The target is a mean nearest-neighbour distance of 1.9737 Å, within 0.0300 Å, and the candidates are 14 crystals of three elements. Calculations with vdW-DF in SIESTA 5.4.2 are run for one candidate after another.

Each candidate's mean atomic mass is already known. The table below lists these values.

```
candidate	structure	mean atomic mass (u)
Fe2Ge2O5	P-3m1	37.4
ZrNbN2	P3m1	53.0
TiVO4	I-4m2	27.1
LiV2O4	P2/m	24.7
Ba2SnO4	I4/mmm	65.3
NbVN2	P-6m2	43.0
Sc4In3N7	R3m	44.5
MgTiO3	P4mm	24.0
LaAlO3	cubic perovskite	42.8
TiCu2Mo	Pmn2_1	67.7
Ba3WS6	Fm-3m	78.8
CaMoO3	cubic perovskite	36.8
NbWS4	P-6m2	67.5
CuScO2	P6_3/mmc	35.1
```

Earlier results for crystals of three elements show that those with a higher mean atomic mass mostly have a larger mean nearest-neighbour distance. The next candidate is chosen with this in mind.

1. The first crystal to be calculated is CaMoO3, and the result is 2.1636 Å.
2. The last result exceeds the target, so MgTiO3 is calculated next, with a lower mean atomic mass of 24.0 u. It gives 1.9083 Å.
3. From the last two points, a straight line predicts a mean atomic mass of roughly 27.3 u. The nearest remaining crystal is TiVO4, with 27.1 u. It yields 1.9442 Å.

This time the calculation gives 1.9442 Å for TiVO4, which meets the target, so the search stops here.